### GeTe (R3m): tuning the minimum direct gap through the biaxial strain in the (11-20) plane

We seek the biaxial strain in the (11-20) plane at which GeTe (R3m) has a minimum direct gap of 0.41 eV. A deviation of 0.01 eV is accepted. The minimum direct gap is calculated with PBEsol, using VASP. Only the settings -1.5, -1, -0.5 and 0 % can be computed. Values between them are not available.

The search starts at 0 %, which gives 0.53 eV.

The value from the first run is too high. That run used the outermost setting, so nothing lies further in that direction. We therefore turn to -1 %, and obtain 0.45 eV.

A linear estimate from the last two results points to about -1.50 %. We take the closest setting, -1.5 %, and obtain 0.41 eV.

That value falls within the tolerance, and the search stops here.